# How I found the biaxial strain in its plane for a chosen density of states near the Fermi level in ReMoSe2S2 (single layer)

I wanted to find the biaxial strain in its plane at which ReMoSe2S2 (single layer) has a density of states near the Fermi level of 0.564 states/eV per atom, give or take 0.006 states/eV per atom, and used PBEsol in GPAW to get there. I took the crystal structures from an earlier relaxation with PBE and did not relax them again. Runs are only possible at -1.6, -0.8, 0, +0.8 and +1.6 %, so I'll stick to those.

My first run was at 0 %, which gives 0.528 states/eV per atom.
That falls short of the target. With only one run the direction is unknown, so I checked -0.8 %, which gives 0.495 states/eV per atom.
Fitting a straight line to the last two points puts the target near +0.87 %, so I ran the closest available setting, +0.8 %, and got 0.563 states/eV per atom.
This one is on target: +0.8 % gives 0.563 states/eV per atom. In total I needed three runs.